The task is to find the strain along [110] under uniaxial stress at which Pt2Si (I4/mmm) has a volume per atom of 15.377 Å³. A deviation of 0.010 Å³ is allowed. Each run uses rMS-RPBEl in VASP. Settings in between cannot be run. The allowed settings are -2, -1, 0, +1 and +2 %.

At 0 %, the first run gives 15.320 Å³.
The last result was too low. The next step follows from the fact that stretching a crystal usually gives it more volume. We therefore try +1 %. The run gives 15.383 Å³.
This value is close enough to the target. No further runs are needed.